## How strain along [0001] under uniaxial stress controls the volume per atom of Ga3AlN4 (P3m1)

The task: find the strain along [0001] under uniaxial stress at which the volume per atom of Ga3AlN4 (P3m1) comes to 11.209 Å³, within 0.010 Å³. The runs use PET-OMAD-S in UPET. The choice of settings is fixed. Calculations can be done at -1.6, -0.8, 0, +0.8 and +1.6 %, and at no other values.

At 0 %, the first run gives 11.156 Å³. Our value is too low. Because stretching a crystal usually gives it more volume, the search moves toward +0.8 %. That run gives 11.209 Å³. That is close enough to 11.209 Å³. The search stops after two runs.